The aim is to find the strain along [111] under uniaxial stress at which EuO (rock salt) has a density of 8.358 g/cm³, to within 0.004 g/cm³. Calculations use LAK in VASP. Only the settings -1, -0.5, 0, +0.5 and +1 % can be used.

We start at 0 %. The result is 8.323 g/cm³. So far the value is too low. We know that stretching a crystal usually lowers its density. The search therefore moves to -1 % and obtains 8.357 g/cm³. This value is within the tolerance of the target. The search took two runs in total.